**Finding the biaxial strain in the (0001) plane at which ScInN2 (R-3m) reaches a target band gap**

At which biaxial strain in the (0001) plane does the band gap of ScInN2 (R-3m) reach 1.49 eV, within 0.01 eV? Calculations with r2SCAN in VASP are used to find it. Geometries were taken from a prior relaxation with PBE. Calculations are limited to -0.5, 0, +0.5 and +1 %.

The first run, at 0 %, gives 1.45 eV.

This is under the target. A second point is needed to see which way to move, so the next run is at +0.5 %: 1.48 eV. This matches the target within tolerance. Two runs in total.